For NiPtIr2Si4 (Pm), the volume per atom should reach 14.20 Å³, within 0.01 Å³. The strain along [100] under uniaxial stress needed is found with LAK in VASP 6.6.1. The choice is limited to -1.2, 0, +1.2 and +2.4 %, since runs are possible only there.

Starting at -1.2 %, the value is 14.13 Å³. So far the result is too low, and stretching a crystal usually gives it more volume. The search therefore continues with +1.2 %, giving 14.28 Å³. By a straight line through the last two points the target lies at about -0.1 %. The run at 0 %, nearest to it, gives 14.21 Å³. The search therefore ends, since the result is within the tolerance.

The following table gives every run in the sequence in which it was carried out.

<table>
<tr><th>strain (%)</th><th>volume per atom (Å³)</th></tr>
<tr><td>-1.2</td><td>14.13</td></tr>
<tr><td>1.2</td><td>14.28</td></tr>
<tr><td>0</td><td>14.21</td></tr>
</table>